### A worked example: setting the mean nearest-neighbour distance of TaNi3 (Pmmn) through the strain along [010] under uniaxial stress

Our question concerns TaNi3 (Pmmn): for which strain along [010] under uniaxial stress is its mean nearest-neighbour distance equal to 2.523 Å, within a tolerance of 0.003 Å? We answer it by calculation, using UPET with PET-OMat-S. The calculations can be carried out only at the following settings: -3.6, -2.4, -1.2 and 0 %.

The first run, at 0 %, gives 2.532 Å. The current value is too high. From physics we expect the following: stretching a crystal usually moves its atoms apart. Following this, we continue with −1.2 % and obtain 2.517 Å. No available setting gives a result within the tolerance. The neighbouring settings −1.2 % and 0 % give results on either side of the target of 2.523 Å, yet both miss it. Of these, −1.2 % comes closest, with 2.517 Å. Interpolating linearly between them, we would expect the target at about −0.7 %.